## Screening crystals of three elements by shear modulus

Search across 8 crystals of three elements. Target shear modulus: 138.11 GPa ± 4.00 GPa. Each candidate is run with PET-OMat-S in UPET 0.3.1. Mean nearest-neighbour distance of the candidates, from earlier calculations:

| candidate | structure | mean nearest-neighbour distance (Å) |
|---|---|---|
| Zn3Te2Se | P3m1 | 2.58 |
| FeCoNi6 | Fm-3m | 2.49 |
| Mg3FeB8 | Cmmm | 1.96 |
| HfAu2S3 | Cc | 2.34 |
| Si8SnC3 | Cm | 2.05 |
| Sr4GeBr4 | P-43m | 3.10 |
| Mn5Ni2Pt3 | P4/mmm | 2.62 |
| Zr2NiAg | P4/mmm | 2.83 |

The choice follows a trend seen before in crystals of three elements. A larger mean nearest-neighbour distance there mostly means a lower shear modulus.

Zr2NiAg is run first and gives 22.15 GPa.

The result is below target, so Mg3FeB8, with a smaller mean nearest-neighbour distance of 1.96 Å, is next. It gives 137.21 GPa.

The result is close enough to 138.11 GPa, so this crystal is the one. Search finished.